Among 11 crystals of four elements, one is to be found whose mean nearest-neighbour distance equals 2.59 Å within a tolerance of 0.03 Å. The candidates are calculated one after another, with PBEsol in VASP.

For all candidates, the mean atomic mass is known in advance. The values are as follows.

```
candidate   structure  mean atomic mass (u)
PdPtSbP          P3m1                 113.6
KScPb2O6         Amm2                  59.4
YSc3Ga3N7         R3m                  37.9
CsNaGeBr6       F-43m                  78.7
TiNb2VS8         C2/m                  45.1
SiGeSn2O8        Pmmm                  38.8
CaNbVO6            Cm                  31.1
In2CuAgAu        P3m1                 119.6
Ga4CdNiBi4       C222                 128.6
Zn2Fe6SeC      P4/mmm                  55.7
CaCu2SnSe4      I-42m                  75.2
```

Earlier results for crystals of four elements show that those with a higher mean atomic mass mostly have a larger mean nearest-neighbour distance. This is used to guide the choice of the next candidate.

A first calculation is made for Ga4CdNiBi4, giving 2.71 Å. A value above the target calls for a crystal with a lower mean atomic mass. The choice falls on PdPtSbP (113.6 u), which yields 2.58 Å. The crystal sought has thus been found, after two runs.